At which biaxial strain in the (100) plane does Ge2SbPO (Cm) have a mean nearest-neighbour distance of 2.0968 Å? We accept a deviation of 0.0007 Å. The calculations use PBEsol in GPAW. The available settings are -2.25, -1.5, -0.75 and 0 %. No other values can be used.

We start at 0 %. The result is 2.1016 Å. The current value is too high. Because stretching a crystal usually moves its atoms apart, the next setting is −1.5 %. This run gives 2.0922 Å. A straight line through the last two runs reaches the target at about −0.77 %. The nearest available setting is −0.75 %. It gives 2.0968 Å. This is within the tolerance, so the search ends.